Biaxial strain in its plane and the maximum zone-centre phonon frequency without LO shift of CoCl2 (single layer)

Question: at which biaxial strain in its plane does the maximum zone-centre phonon frequency without LO shift of CoCl2 (single layer) reach 247 cm⁻¹, within 1 cm⁻¹? Answered by calculations with PBE in SIESTA. Only the settings 0, +1.2, +2.4 and +3.6 % are available for calculation.

The first run is at 0 % and gives 253 cm⁻¹. Since the first run already sat at an end of the range and came out too high, every remaining candidate lies on one side of it. Next: +1.2 %. Result: 247 cm⁻¹. The result lies within the tolerance around the target 247 cm⁻¹. The search stops after two runs.